### Reaching a chosen density in Cu3Au (Cu3Au type) by adjusting pressure

Calculations with SCAN in VASP 6.6.1 are used to determine the pressure at which the density of Cu3Au (Cu3Au type) comes to 13.3 g/cm³, within a tolerance of 0.1 g/cm³. The settings available for the runs are limited to 0, 4, 8 and 12 GPa.

A first calculation at 0 GPa returns 12.6 g/cm³. The result up to this point is too low. It is known that pressure raises the density, so the setting has to be shifted accordingly, and with 8 GPa the calculation gives 13.1 g/cm³. A linear estimate from the last two runs places the target at roughly 11.2 GPa, so the next run is at the nearest available setting, 12 GPa. It gives 13.4 g/cm³. This meets the target of 13.3 g/cm³ within the tolerance, and so the search is finished.

For reference, every run discussed so far is collected in the following table, in the order in which it was carried out.

\begin{tabular}{lr}
\hline
pressure (GPa) & density (g/cm³) \\
\hline
0 & 12.6 \\
8 & 13.1 \\
12 & 13.4 \\
\hline
\end{tabular}